To identify which of 12 crystals with the cubic perovskite structure that contain bromine has a band gap of 0.82 eV, within 0.10 eV, candidates are calculated singly with r2SCAN in the unnamed code.

Values of volume per atom for all candidates are available from previous calculations:

```
candidate	volume per atom (Å³)
NaMgBr3	29.25
BaNaBr3	49.08
BaTlBr3	48.35
RbSrBr3	42.05
KSrBr3	41.88
TlCdBr3	32.60
SrTlBr3	41.15
NaCdBr3	32.63
NaCaBr3	35.91
ZnTlBr3	28.13
CsGeBr3	34.08
NaSrBr3	41.66
```

Among crystals with the cubic perovskite structure that contain bromine, those with a larger volume per atom have mostly had a larger band gap in earlier results, and the search uses this as a guide. The first candidate is NaMgBr3, with a calculated band gap of 3.67 eV. The value lies above the target, so ZnTlBr3, whose volume per atom is smaller at 28.13 Å³, is calculated next. It gives 0.88 eV. This matches the target within the tolerance, so this crystal is the one sought.